# Finding the strain along [100] under uniaxial stress that gives Cd2Ge2AsP3 (C2) a chosen mean nearest-neighbour distance

Here we search for the strain along [100] under uniaxial stress that brings the mean nearest-neighbour distance of Cd2Ge2AsP3 (C2) to 2.413 Å, to within 0.001 Å. Each trial is a calculation with r2SCAN in the unnamed plane-wave code. Only -2, -1, 0, +1 and +2 % are available as settings for the runs, and any answer must be chosen from among them.

A first run at 0 % gives us 2.405 Å. With a value that is too low, we can use what physics tells us to pick the next setting. In this case stretching a crystal usually moves its atoms apart, which points toward +2 %, and that setting gives 2.413 Å. This is close enough to 2.413 Å to count as a match, so no further runs are needed. In total we made two runs.